Searching crystals that contain magnesium for a chosen formation energy

Using r2SCAN in VASP, we calculate the formation energy of 10 crystals that contain magnesium one at a time until one reaches -0.9425 eV/atom, within 0.0400 eV/atom.

The mean nearest-neighbour distance of every candidate is already known from earlier calculations and is collected below.

```
candidate   structure  mean nearest-neighbour distance (Å)
MgHgSe2           R3m                                 2.60
Mg3Zn3As4       P-42m                                 2.58
Mg3ZnTeSe3       Imma                                 2.71
MgAg2Pb      P6_3/mmc                                 2.83
CaMgAsBr         Pmm2                                 2.68
MgSnO2         P2_1/m                                 2.03
Ca2MgSbN       P4/mmm                                 2.50
MgZnCd2Se4        R3m                                 2.55
MgHgS2            R3m                                 2.48
Y3Mg3Ag2Au       Amm2                                 2.88
```

Earlier results for crystals that contain magnesium show that those with a larger mean nearest-neighbour distance mostly have a higher formation energy. This trend guides the choice among the candidates.

The search starts with Y3Mg3Ag2Au, whose formation energy is found to be -0.2452 eV/atom. Being above the target, this result leads us to MgHgSe2, which has a smaller mean nearest-neighbour distance of 2.60 Å. The calculation returns -0.8425 eV/atom. Drawing a straight line through the two most recent results, the target corresponds to a mean nearest-neighbour distance of roughly 2.55 Å. Of the candidates left, MgZnCd2Se4 (2.55 Å) is nearest, and its result is -0.9362 eV/atom. The search thus ends with this crystal, which matches the target of -0.9425 eV/atom within the tolerance. In total it took three runs.